Here we look for a crystal with a defect formation energy of −5.555 eV, within 0.300 eV, among 15 oxygen interstitials. One candidate at a time is calculated with PBEsol using the unnamed plane-wave code.

Before we start, let's look at the maximum shift of a host atom of each candidate, as found in earlier calculations.

```
candidate    crystal structure                            defect  max. shift of a host atom (Å)
Al2In5P7                   R3m  O interstitial, cell of 43 atoms                          0.418
MoO3                      Pnna  O interstitial, cell of 33 atoms                          0.658
NiSi                      Pmmn  O interstitial, cell of 33 atoms                          0.427
Zr3Ag               Cu3Au type  O interstitial, cell of 33 atoms                          0.086
Ga6AsP5                   P3m1  O interstitial, cell of 37 atoms                          0.569
CsIO3                      R3m  O interstitial, cell of 36 atoms                          0.451
NaSb                    P2_1/c  O interstitial, cell of 33 atoms                          0.638
CrMo3N4                  P-3m1  O interstitial, cell of 33 atoms                          0.453
Ti3WSi8                   Amm2  O interstitial, cell of 37 atoms                          0.363
SnSiO4                  C222_1  O interstitial, cell of 25 atoms                          0.959
Ti                         hcp  O interstitial, cell of 37 atoms                          0.040
ZrTiN2                  P4/mmm  O interstitial, cell of 33 atoms                          0.538
HfTiSi4                   F222  O interstitial, cell of 37 atoms                          0.621
CaF2                      Pnma  O interstitial, cell of 25 atoms                          0.807
La2CuIr4Si3              P-4m2  O interstitial, cell of 31 atoms                          0.618
```

Here a trend helps: among oxygen interstitials, a larger maximum shift of a host atom mostly goes with a higher defect formation energy, according to earlier results. This guides which candidate to try next.

As a first try, the O interstitial in CsIO3 gives 1.342 eV.

That is too high, so next is a crystal with a smaller maximum shift of a host atom: the O interstitial in Ti, at 0.040 Å. It gives −5.914 eV.

From the last two results, a linear estimate points to a maximum shift of a host atom of roughly 0.060 Å. We try the O interstitial in Zr3Ag, whose maximum shift of a host atom of 0.086 Å is nearest, and obtain −5.448 eV.

Here we have found the crystal we wanted, after three runs.